We search 10 crystals of space group P-43m that contain phosphorus for a transverse speed of sound of 3.64 km/s within 0.08 km/s. The transverse speed of sound of each candidate is calculated separately with MACE-MPA-0 in MACE 0.3.16.

Below, each candidate is listed with its known mean atomic mass.

```
candidate   mean atomic mass (u)
Cu3Sb2P4                      62
Zn3Sb2P4                      63
Li4Mg4As3P                    32
Al4As3P                       45
Ga4Sb3P                       84
NaSrIn3P4                     64
Ga3InP4                       56
Ga4AsP3                       56
GaB3P4                        28
In4SbP3                       84
```

Earlier results are available for crystals of space group P-43m that contain phosphorus. They show that the transverse speed of sound mostly falls as the mean atomic mass rises, so a higher mean atomic mass points to a lower transverse speed of sound. This guides the selection.

For GaB3P4, the first candidate, the transverse speed of sound is 4.24 km/s. This result is too high, so the next candidate should have a higher mean atomic mass. It is Al4As3P, with a mean atomic mass of 45 u, and gives 3.39 km/s. Too low a result calls for a lower mean atomic mass. The candidate Li4Mg4As3P, at 32 u, gives 3.59 km/s. This crystal is the one that was sought. Its value matches the target of 3.64 km/s within the tolerance.